The question is which of 13 crystals of space group P3m1 has a minimum direct gap of 0.568 eV, within 0.100 eV. The minimum direct gap is calculated with optB86b-vdW in VASP 6.6.1, one candidate at a time. All calculations start from structures already relaxed with r2SCAN.

The table lists the known mean atomic mass for each candidate.

| candidate | mean atomic mass (u) |
|---|---|
| Al6Sb2AsP3 | 47.77 |
| MgZn2O3 | 33.84 |
| Sn3TeSeS | 99.13 |
| Si5SnC6 | 27.60 |
| Cd2SeS | 83.96 |
| Si5GeC6 | 23.76 |
| AlGa2As3 | 65.20 |
| GeSn2Te2Se | 107.37 |
| Al5GaP6 | 32.54 |
| Al5GaAs6 | 54.51 |
| CaGaGeH | 45.86 |
| ScGaN2 | 35.67 |
| LaScO3 | 46.37 |

Going by earlier results for crystals of space group P3m1, those with a higher mean atomic mass mostly have a smaller minimum direct gap. This guides which one to try. Starting with Si5SnC6, the result is 2.583 eV. To bring the value down, Cd2SeS is next, as its mean atomic mass is higher (83.96 u). The result is 0.633 eV. This one is within tolerance: Cd2SeS at 0.633 eV. That makes two runs in all.